**A wanted minimum direct gap among crystals that contain sulfur**

Task: among 14 crystals that contain sulfur, find one with a minimum direct gap of 0.5 eV, within 0.1 eV. I compute one candidate at a time, using TASK in GPAW 26.7.0. The geometries come from an earlier r2SCAN+D3(BJ) relaxation. I already have the mean atomic mass for each candidate. It is listed here:

| candidate | mean atomic mass (u) |
|---|---|
| BeS (P-3m1) | 21 |
| Sb4Te4SeS (P2/m) | 111 |
| ZrHf2Se3S3 (P3m1) | 87 |
| HgS (P3_221) | 116 |
| P2S3 (P2_1/c) | 32 |
| ZrSeS (P6_3mc) | 67 |
| Ti2Sn3Se5S5 (Cm) | 67 |
| Zr3Se2S4 (P-1) | 62 |
| SnSeS (P6_3mc) | 77 |
| As2S3 (P2_1/c) | 49 |
| H3C4S (P2_1/c) | 10 |
| C4S3Cl4 (P-1) | 26 |
| Bi4Te4SeS (P2/m) | 146 |
| GeSnSe3S (P3m1) | 77 |

Earlier results for crystals that contain sulfur show that those with a higher mean atomic mass mostly have a smaller minimum direct gap. I use this to choose candidates.

I start with ZrSeS. Its minimum direct gap comes out at 1.9 eV. The result is above the target, so the next pick has a higher mean atomic mass. That is Sb4Te4SeS, with 111 u, and it gives 0.6 eV. That is the crystal sought. I needed two runs to find it.